Using PBEsol+D3(BJ) in GPAW 26.7.0, the band gap is calculated candidate by candidate until one of the 11 crystals of space group P-4m2 comes within 0.08 eV of 0.41 eV. For the crystal structures, a prior relaxation with PBE was used.

Known values of mean atomic mass for all candidates are listed here.

```
candidate,mean atomic mass (u)
RbCd2Hg2As3,117.0
ZnCdO2,52.4
GaAlSb2,85.1
Hg4Te3S,152.2
GaAlAs2,61.6
GaAlN2,31.2
Hg2TeSe,151.9
GaInP2,61.6
Mg4Te3S,64.0
Zn2TeSe,84.3
GaInAs2,83.6
```

Earlier results for crystals of space group P-4m2 show that those with a higher mean atomic mass mostly have a smaller band gap. This guides the choice of candidates. The search begins with RbCd2Hg2As3, which gives 0.00 eV. With the result too low, GaAlSb2 follows, having a lower mean atomic mass of 85.1 u. It gives 0.36 eV. The search ends here, since this crystal meets the target of 0.41 eV.